### A screen of crystals of space group I4mm for a given volume per atom

We look for a volume per atom of 14.52 Å³, within 0.50 Å³, among 10 crystals of space group I4mm. Each candidate is calculated separately. The method is rVV10, the program VASP.

Each candidate's mean atomic mass is known in advance. It is listed below.

| candidate | mean atomic mass (u) |
|---|---|
| Ga4BiSb3 | 107 |
| CdPtSb3 | 135 |
| CdNiSb3 | 107 |
| CdAuSb3 | 135 |
| Al4BiSb3 | 85 |
| MoSiGe | 66 |
| WSiGe | 95 |
| CdPdSb3 | 117 |
| MnFeNi | 56 |
| IrWO5 | 65 |

Earlier results for crystals of space group I4mm show a pattern. Those with a higher mean atomic mass mostly have a larger volume per atom. We use this to choose the next candidate.

The search begins with Ga4BiSb3, which gives 27.43 Å³. The result is too high. A crystal with a lower mean atomic mass should help. We choose MnFeNi, at 56 u, and get 11.22 Å³. A linear estimate through the two most recent results gives a mean atomic mass of about 66 u. Of the candidates still available, MoSiGe lies nearest at 66 u, and its result is 14.80 Å³. So this is the crystal we were looking for.